Calculations with PBEsol in VASP are used to find out at which strain along [001] under uniaxial stress the minimum direct gap of Mg2SiO4 (spinel) equals 4.950 eV, within 0.008 eV. Only the following settings are available for runs: -1, 0, +1 and +2 %.

The first run, at 0 %, gives 4.934 eV. Too low, but a single point says nothing about the slope. We therefore run at +2 %, which gives 4.787 eV.

The last step went the wrong way, so we try −1 %, on the other side. This gives 4.972 eV. The available settings −1 % and 0 % are neighbours, and the target of 4.950 eV lies between their results, yet neither result is within the tolerance. The closest of the two is 0 %, with 4.934 eV. A straight line between the two results reaches the target at about −0.4 %.